### Volume per atom of TaNbCo4 (R-3m) as a function of biaxial strain in the (0001) plane

Question: at which biaxial strain in the (0001) plane does the volume per atom of TaNbCo4 (R-3m) reach 12.664 Å³, within 0.040 Å³? Calculations with PBEsol in VASP answer it. The calculations can be done at 0, +1.5, +3 and +4.5 % and at no other setting.

First run: 0 %, giving 12.180 Å³. Because stretching a crystal usually gives it more volume and the current value is too low, the next setting to try is +3 %. This yields 12.666 Å³. That meets the tolerance, and the search stops after two runs. For exactly 12.664 Å³, interpolation gives about +2.99 %.